For TaW2Mo2C5 (P3m1), the pressure is sought at which the lattice parameter a equals 2.917 Å within a tolerance of 0.001 Å. The lattice parameter a is calculated with r2SCAN using the unnamed plane-wave code. Calculations are available only at 0, 1.5, 3, 4.5 and 6 GPa.

A first calculation at 0 GPa yields 2.934 Å. So far the result is too high. It is known that pressure usually shortens the lattice parameters. The search therefore moves to 1.5 GPa, and the result there is 2.929 Å. On a linear estimate from the last two points, the target would be met at about 5.1 GPa. A run at 4.5 GPa, the nearest setting available, gives 2.921 Å. A straight line through the last two runs reaches the target at about 6.0 GPa. The nearest available setting lies at 6 GPa, where the result is 2.917 Å. This is within the tolerance of the target, and the search ends here.